# Search among crystals that contain calcium for a target minimum direct gap

This search looked among 13 crystals that contain calcium for one with a minimum direct gap of 1.745 eV, within 0.100 eV. Candidates were calculated one after another using HSE06@PBE in GPAW. Before these calculations, all structures were relaxed with PBE.

The mean atomic mass was available for all candidates before the search and is shown in the following table.

| candidate | mean atomic mass (u) |
|---|---|
| NaCa2Nb3O10 (P4/mmm) | 33.9 |
| CaBHO3 (P2_1/c) | 16.6 |
| SrCaGe (Pnma) | 66.8 |
| Ca2NbAlS6 (R3) | 39.2 |
| BaCaYBiO6 (F-43m) | 57.1 |
| Ba2CaWO6 (I4/m) | 59.5 |
| CaZrO3 (Cm) | 35.9 |
| CaCdSn2O6 (R3) | 48.6 |
| Ca2TaAlO6 (P4/mmm) | 38.4 |
| CaLaAlO4 (I4mm) | 38.6 |
| BaCaCl2F2 (R-3m) | 47.7 |
| Ca2MgZn3O6 (R3) | 33.0 |
| CaMgC4 (Cm) | 18.7 |

Among crystals that contain calcium, a higher mean atomic mass mostly went with a smaller minimum direct gap in earlier results, and the search made use of this.

The search started from CaBHO3, which gave 6.674 eV. To bring the value down, a higher mean atomic mass was needed. SrCaGe, with a mean atomic mass of 66.8 u, came next and gave 0.885 eV. A straight line through the last two results put the target at a mean atomic mass of about 59.3 u. Of the crystals left, Ba2CaWO6 came nearest (59.5 u), and it gave 4.661 eV. No crystal was found. Over three runs, the computed values, together with the search rule, narrowed the expected mean atomic mass to the range from 59.5 u to 66.8 u. No untried candidate lay in this range. The closest computed value was 0.885 eV, for SrCaGe.